At what pressure does the mean nearest-neighbour distance of BaMoO3 (cubic perovskite) reach 2.171 Å, within 0.001 Å? This is determined by calculations with PET-MAD-S 1.6 in UPET. Only the settings 0, 2, 4 and 6 GPa are available for runs.

The first run, at 0 GPa, gives 2.187 Å.

As pressure usually brings the atoms closer together, and the present result is too high, the setting 4 GPa lies on the appropriate side. Its run gives 2.171 Å.

This is within the tolerance, and the search ends here.